Of 11 crystals that contain bismuth, the aim was to identify one with a volume per atom of 12.4 Å³, to within 0.1 Å³. The volume per atom was obtained with PBE+U in VASP, candidate by candidate. For all candidates, the mean atomic mass had already been established. It is listed below.

```
candidate    structure  mean atomic mass (u)
Co2AgBiO4       P4/nmm                  62.3
VFeBi2O6          C2/c                  62.1
Y3Mn2Bi3O14       R-3m                  55.8
Fe5BiO8           R-3m                  44.0
V7BiO12             Cm                  37.9
Ti4FeBi6O18       Fmm2                  61.7
V2BiSbO8          Imm2                  46.7
Mn5Ni2BiO12         Cm                  39.7
YMn2BiO7          Imma                  47.3
Mn3Cu2BiO8        P31c                  44.9
VCoBiO5            P-1                  49.9
```

Previous results for crystals that contain bismuth indicated that the mean atomic mass and the volume per atom mostly rose together, with a higher mean atomic mass usually meaning a larger volume per atom. This informed the selection.

The calculation for V7BiO12, the first candidate, gave 11.2 Å³. This was too low, so a crystal with a higher mean atomic mass was tried next: Mn3Cu2BiO8, with a mean atomic mass of 44.9 u. It gave 12.4 Å³. This was the crystal that had been sought, and the search ended there.